Which of 11 crystals that contain lithium has a minimum direct gap of 1.697 eV, to within 0.200 eV? To answer this, the minimum direct gap is calculated candidate by candidate with PBEsol, using VASP 6.6.1.

Already available for every candidate is the mean atomic mass, listed in the following table.

| candidate | mean atomic mass (u) |
|---|---|
| BaSrLi2F6 (P4/mmm) | 35.3 |
| BaLi2Se2 (I4/mmm) | 61.8 |
| Li5AgCl6 (P-3m1) | 29.6 |
| Li6MgCl8 (Fm-3m) | 23.3 |
| Li2InRhO4 (P-3m1) | 37.0 |
| K2LiInCl6 (P4/mmm) | 41.3 |
| LiAgTe (Pnma) | 80.8 |
| KLi3GeO4 (P-1) | 21.8 |
| LiAlO2 (P3m1) | 16.5 |
| Li6ICl5 (Cmmm) | 28.8 |
| Li2Zn3Te4 (P-43m) | 80.0 |

For crystals that contain lithium, earlier results indicate that a higher mean atomic mass mostly comes with a smaller minimum direct gap, so the next candidate is picked accordingly.

The calculation for Li2Zn3Te4, the first candidate, yields 1.374 eV. To raise the value toward the target, a crystal with a lower mean atomic mass is chosen next: BaLi2Se2, at 61.8 u, which gives 1.546 eV. The crystal therefore matches the target within the tolerance and is the one the search was looking for.